## Which value of the biaxial strain in the (0001) plane gives LiHF2 (R-3m) the required strain normal to the plane

We want the biaxial strain in the (0001) plane that brings the strain normal to the plane of LiHF2 (R-3m) to −0.242 %, with a tolerance of 0.060 %. To find it, we run calculations with PBE+D3(BJ) in Quantum ESPRESSO at several settings. For this exercise, a calculation can be done at -2, -1, +1 and +2 %, but not in between or beyond these values.

The first run, at +2 %, gives −0.551 %. With the result too low, we use a piece of physics: a crystal that is stretched in a plane usually gets thinner across it. That puts the next setting at +1 %, and the calculation gives −0.276 %. The result falls within the tolerance, so the search is finished after two runs.